Which of 15 crystals of four elements has a band gap of 0.54 eV, within 0.10 eV? We calculate the band gap candidate by candidate with WC in GPAW 26.7.0. We take the crystal structures as relaxed with r2SCAN and do not relax them again. We start from the mean atomic mass, which is known for all candidates:

```
candidate             mean atomic mass (u)
Pd3Pt2Si3Ge2 (P3m1)                     94
AlGa3Cd2S8 (C2)                         51
Sc3Al2InN6 (P-1)                        32
Ba2WMoO6 (Fm-3m)                        65
Ca3Hf3Ge2C2 (P-4m2)                     82
TiAlWC (P-6m2)                          68
KHf2FeO6 (Amm2)                         55
ZrTiWSi6 (P2)                           55
ScZn4AlO7 (P6_3/mmc)                    34
Mg6TeSe3S2 (P3m1)                       48
LuScTa2O8 (P2)                          59
SnPb2Te2Se (Imm2)                      145
WMoSi2Ge2 (Cmmm)                        80
Sr2TiSnO6 (I4/m)                        44
CsFeMo2O8 (P-3m1)                       42
```

Among crystals of four elements, a higher mean atomic mass has mostly gone together with a smaller band gap in earlier results, and the search makes use of this. Candidate one is Sr2TiSnO6, which yields 2.93 eV. This is too high, so we take a crystal with a higher mean atomic mass next: Pd3Pt2Si3Ge2, whose mean atomic mass is 94 u. It gives 0.00 eV. The last two results define a line that meets the target at a mean atomic mass of roughly 85 u. We choose Ca3Hf3Ge2C2, with 82 u, and get 0.00 eV. To raise the result, we pick TiAlWC, whose mean atomic mass is lower at 68 u. The calculation gives 0.00 eV. Too low. Next comes KHf2FeO6, with a lower mean atomic mass of 55 u. We obtain 0.50 eV. The value meets the target of 0.54 eV within the tolerance, so this crystal is the one we want.